We searched for the biaxial strain in the (100) plane that brought the minimum direct gap of NaNbO3 (P4/mbm) to 2.00 eV, within 0.01 eV, using PBEsol calculations performed with VASP. The grid of settings comprised -1, -0.5, 0, +0.5 and +1 % only.

The initial setting was +0.5 %, giving 1.94 eV.

The result fell short of the target. With only one point available, the direction of change was unknown, and a further run at 0 % gave 1.97 eV.

From the last two points, a linear estimate put the target at roughly -0.50 %. The closest setting, -0.5 %, was used next and gave 2.00 eV.

This agreed with the target of 2.00 eV within the tolerance, and no more runs were needed after three runs.

The following table summarizes every run carried out for this section, in chronological order.

```
strain (%),minimum direct gap (eV)
0.5,1.94
0,1.97
-0.5,2.00
```